For In2Ni3Sb2 (C2/m), the biaxial strain in the (001) plane is adjusted until the volume per atom comes to 18.1 Å³, within 0.1 Å³. The volume per atom is calculated with PET-OMat-S in UPET. Runs are available only at -1.5, 0, +1.5 and +3 %.

At 0 %, the first run gives 18.4 Å³.
The last result was too high. The next setting was chosen on the side indicated by a known effect. That effect is that stretching a crystal usually gives it more volume. With -1.5 %, the value is 18.1 Å³.
The target of 18.1 Å³ is reached within the tolerance. The search ends here after two runs.